Using VASP at the r2SCAN level, we searched for the pressure giving AlIr (CsCl type) a Fermi velocity of 5.14 ×10⁵ m/s, within 0.01 ×10⁵ m/s. The settings open to us are limited to 0, 2.5, 5 and 7.5 GPa.

Starting at 0 GPa, we obtain 5.04 ×10⁵ m/s.

Starting from an extreme setting gave a value below the target. That leaves only the settings on one side, and 2.5 GPa comes next, at 5.14 ×10⁵ m/s. This is close enough to 5.14 ×10⁵ m/s, and the search ends after two runs.